The goal is a crystal with a density of 8.990 g/cm³, within 0.200 g/cm³, from a pool of 10 crystals of space group P4/mmm. Calculations with revTPSS, run in VASP 6.6.1, check the candidates one by one.

We already have the mean atomic mass of each crystal, as listed here.

```
candidate,mean atomic mass (u)
Ta3Al5,85
Al5W3,86
ScTaPb2O6,74
K2TaBiO6,56
TaRu,141
Ge4Se3S,70
TaNbAl6,54
HfSnPb2O6,81
Ti2Fe4SnC,56
Mn2FeSnC,59
```

The search is guided by earlier results for crystals of space group P4/mmm, in which a higher mean atomic mass usually came with a higher density.

For Al5W3, the first candidate, the result is 9.514 g/cm³. Since the result is too high, the search turns to HfSnPb2O6, whose mean atomic mass is lower at 81 u. Its result is 9.737 g/cm³. With HfSnPb2O6, the result drifts away from the target instead of toward it, so factors besides mean atomic mass play a part. The search moves on. Since the result is too high, the search turns to ScTaPb2O6, whose mean atomic mass is lower at 74 u. Its result is 9.086 g/cm³. This is the crystal the search was looking for, found after three runs.